Search over the strain along [1-100] under uniaxial stress for a target volume per atom of ZrHfN2 (P-6m2)

Calculations with PET-OMat-S in UPET were used to establish the strain along [1-100] under uniaxial stress at which ZrHfN2 (P-6m2) attained a volume per atom of 11.996 Å³, with a tolerance of 0.010 Å³. The grid of settings comprised -1.6, -0.8, 0, +0.8 and +1.6 % only.

Starting at 0 %, we obtained 11.938 Å³.

The run so far had given a value that was too low. The next setting, +1.6 %, was taken on the side indicated because stretching a crystal usually gives it more volume. It yielded 12.044 Å³.

From the last two points, a linear estimate put the target at roughly +0.88 %. The closest setting, +0.8 %, was used next and gave 11.990 Å³.

The value was within the tolerance, and the search was complete after three runs.

The table below lists the complete set of runs, ordered as they were carried out.

```
strain (%),volume per atom (Å³)
0,11.938
1.6,12.044
0.8,11.990
```